This memo describes a search among 10 crystals of space group Cm that contain sulfur for a crystal whose band gap is 0.491 eV, within 0.030 eV. Each candidate is calculated in turn with LDA in GPAW 26.7.0. The crystal structures had been relaxed with r2SCAN before these calculations were run. The table below lists the mean atomic mass of each candidate, which is already known.

| candidate | mean atomic mass (u) |
|---|---|
| Zn2Cd9HgS12 | 72.0 |
| GaAuHg2Se3S | 117.1 |
| Ge2Bi2S5 | 80.4 |
| GaCuHg2Se3S | 100.4 |
| Ga3InTe2S4 | 70.7 |
| In2Ge2Te4S | 101.9 |
| ZnCd3Se2S2 | 78.1 |
| Ge2Bi2Te4S | 122.9 |
| GaAgHg2Se3S | 106.0 |
| Zn2BeHg3S6 | 77.8 |

For crystals of space group Cm that contain sulfur, earlier results indicate that the band gap is mostly smaller where the mean atomic mass is higher. The choice of candidates follows this trend.

The search begins with Ga3InTe2S4. Its band gap is 1.700 eV. This is too high, so the next candidate has a higher mean atomic mass: GaAuHg2Se3S, whose mean atomic mass is 117.1 u. It gives 0.000 eV. From the last two results, a straight line reaches the target at a mean atomic mass of roughly 103.7 u. The remaining candidate closest to this is In2Ge2Te4S, at 101.9 u, and it gives 0.000 eV. Since the value is too low, the next choice is Ge2Bi2S5, with a lower mean atomic mass of 80.4 u. The result is 0.508 eV. The result lies within the tolerance, which makes this the crystal the search set out to find.